Using PBE in Quantum ESPRESSO 7.5, we search for the thickness of a film with (110) faces at which the electron affinity of ZnO (zinc blende) equals 4.717 eV to within 0.010 eV. We should keep in mind that runs are possible only at 6.5, 8.2, 9.8 and 11.5 Å.

At 6.5 Å, the first calculation gives a value of 4.634 eV.

The first run was made at one end of the range of settings, and its value came out too low. Only settings on one side of it are left to try, so we turn next to 8.2 Å, which gives 4.722 eV. Since this is within the tolerance of the target, the search ends at this point.